Search among films that contain aluminium for a target electron affinity

Among 10 films that contain aluminium, I searched for one whose electron affinity equals 2.65 eV to within 0.06 eV, using PBE0@PBE calculations in GPAW, one candidate at a time. Prior to these calculations, the crystal structures were relaxed with PBEsol. The band gap of each candidate is known from earlier calculations and is listed below.

```
candidate        crystal structure    film  band gap (eV)
Al3GaP4(010)                    Cm   5.8 Å            2.6
TaAlO4(010)                   Pbcn  16.9 Å            6.0
AlInP2(11-20)                  R3m   6.0 Å            1.9
AlInO3(100)                   C2/m  18.9 Å            4.9
AlBN2(100)                  Pmn2_1   7.1 Å            4.8
Al2AsP(11-20)                  R3m   9.9 Å            2.1
AlInAs2(11-20)                 R3m  12.5 Å            2.3
AlSb(10-10)               wurtzite   3.8 Å            3.2
AlGaB2N4(11-20)               P3m1   4.3 Å            3.6
Al2InAsP2(100)                Imm2   8.0 Å            2.7
```

Earlier results for films that contain aluminium show that those with a larger band gap mostly have a smaller electron affinity. I used this to guide the choice of the next candidate. The first candidate is Al2AsP(11-20), whose electron affinity comes out as 4.15 eV. The value is above the target. Moving to a larger band gap, I calculated AlBN2(100), whose band gap is 4.8 eV, and found 1.67 eV. The last two results, joined by a straight line, point to a band gap of about 3.7 eV. Among those left, AlGaB2N4(11-20) is closest, at 3.6 eV. It yields 2.64 eV. That is within the tolerance of the target, and I stopped the search at this crystal.